The task is to set the strain along [001] under uniaxial stress so that the electronic permittivity of Ge3SnO8 (P2) is 4.700, give or take 0.008. We use PBEsol calculations in VASP 6.6.1. Only the following settings are possible for the runs: -2, -1, 0, +1 and +2 %.

We begin with a run at 0 %. It gives 4.656. The result is too low. One run is not enough to show the direction. So we also run at +1 %, which gives 4.697. So the target of 4.700 is met within the tolerance. It took two runs.